Using VASP with PBE, we search for the biaxial strain in the (010) plane at which the strain normal to the plane of TaNbAsP (Pc) comes to 0.38 % within 0.07 %. The choice is restricted to the settings -1.6, -0.8, +0.8 and +1.6 %, since runs are possible at these values only.

A first calculation at -1.6 % yields 0.67 %.

It is well established that a crystal that is stretched in a plane usually gets thinner across it. With the current value too high, the sensible next choice is -0.8 %, and it yields 0.33 %. The result falls within the tolerance, which completes the search in two runs.